## Finding the pressure that gives Sr2Al5Ga3 (P2) a chosen lattice parameter a

For Sr2Al5Ga3 (P2), we search for the pressure that brings the lattice parameter a to 6.2088 Å within 0.0070 Å. Each run is a PBE+D3(BJ) calculation in CP2K. For this question the available settings are 0, 1, 2, 3 and 4 GPa. Intermediate values cannot be run.

The first run, at 4 GPa, gives 6.0600 Å. The result so far is too low, and pressure usually shortens the lattice parameters. On that basis the search continues with 2 GPa, which returns 6.1284 Å. From the last two runs, a linear estimate gives about -0.4 GPa. At 0 GPa, the nearest available setting, the result is 6.2053 Å. This is within the tolerance, so the search ends here.

The following table gathers the runs described so far, in the sequence in which they were made.

```json
[
  {"pressure (GPa)": 4, "a (Å)": 6.0600},
  {"pressure (GPa)": 2, "a (Å)": 6.1284},
  {"pressure (GPa)": 0, "a (Å)": 6.2053}
]
```